Which biaxial strain in the (001) plane gives ZnO2 (Pa-3) an exciton binding energy of 1.239 eV, within 0.006 eV? To find out, we calculate the exciton binding energy with HSE06+BSE in VASP at several settings. The crystal structures used here had been relaxed beforehand with r2SCAN. We can carry out runs at -4.5, -3, -1.5 and 0 % and at no other settings.

The first run, at -3 %, gives 1.160 eV. Too low, then. One point says nothing about direction, so we add a run at -1.5 % and obtain 1.198 eV. By a straight-line estimate from the two latest runs, we need about +0.1 %. The closest setting is 0 %, which gives 1.239 eV. The search is finished, since this value is close enough to 1.239 eV. It took three runs.